The volume per atom of SrCaF4 (P4/mmm) as a function of biaxial strain in the (001) plane, with a search for a target value

Using PBEsol in the unnamed plane-wave code, I searched for the biaxial strain in the (001) plane that gives SrCaF4 (P4/mmm) a volume per atom of 14.009 Å³, within 0.030 Å³. The available settings are -3, -2, -1 and 0 %, and I have no runs between them.

The run at 0 % comes first and gives 14.579 Å³. The value so far is too high. Since stretching a crystal usually gives it more volume, I moved to -1 %, which gave 14.382 Å³. From a straight line through the last two points, the target should lie at about -2.9 %. The closest setting I can use is -3 %, and it gives 13.996 Å³. This falls within the tolerance, so I ended the search.